# Search among crystals that contain zirconium for a target maximum zone-centre phonon frequency without LO shift

To identify a crystal with a maximum zone-centre phonon frequency without LO shift of 661 cm⁻¹ (tolerance 20 cm⁻¹) among 14 crystals that contain zirconium, candidates were calculated sequentially with PET-OMAD-S in UPET 0.3.1.

The table below gives the mean atomic mass for each candidate.

```
candidate              mean atomic mass (u)
ZrSiGeC (P3m1)                        50.99
ZrV2N3 (I4/mmm)                       39.19
Lu3ZrTe4 (Pm-3m)                     140.82
ZrHfO4 (P-4m2)                        55.62
ZrPtGe (half-Heusler)                119.64
ZrTiCu2 (Amm2)                        66.55
Ba2ZrTiTe6 (P-3m1)                   117.94
ZrNiSn (half-Heusler)                 89.54
ZrSi7C8 (Pm)                          23.99
Zr4Bi4C (I4/mmm)                     134.76
ZrTa (Cmmm)                          136.09
ZrVC2 (R-3m)                          41.55
ZrNb2MoN4 (P-6m2)                     53.63
Zr2TiTaSi8 (Amm2)                     53.00
```

Earlier results show that maximum zone-centre phonon frequencies without LO shift of crystals that contain zirconium mostly fall as their mean atomic masses rise. The choice of candidates follows this.

1. Zr2TiTaSi8 is calculated first and gives 448 cm⁻¹.
2. Too low. Moving to a lower mean atomic mass, the next run is ZrSi7C8 (mean atomic mass 23.99 u), with a result of 884 cm⁻¹.
3. A straight line through the last two results puts the target at a mean atomic mass of about 38.83 u. Of the remaining candidates, ZrV2N3 comes nearest (39.19 u), and it gives 659 cm⁻¹.

The crystal therefore matches the target, and no further candidates are needed.